Determination of the share of Te replaced by S at which Cd4Te3Se (Amm2) attains a target volume per atom

The question addressed was at which share of Te replaced by S the volume per atom of Cd4Te3Se (Amm2) attains 32.3 Å³, within 0.3 Å³. It was answered by Stillinger-Weber calculations performed with LAMMPS 22 Jul 2025. Only the settings 0, 33.3, 66.7 and 100 % can be used for the runs.

Initially, 66.7 % was used, and 27.7 Å³ was obtained. With the value below the target and only one run available, a second point was required. At 0 %, 32.3 Å³ was obtained. This lies within the tolerance, and the search is ended.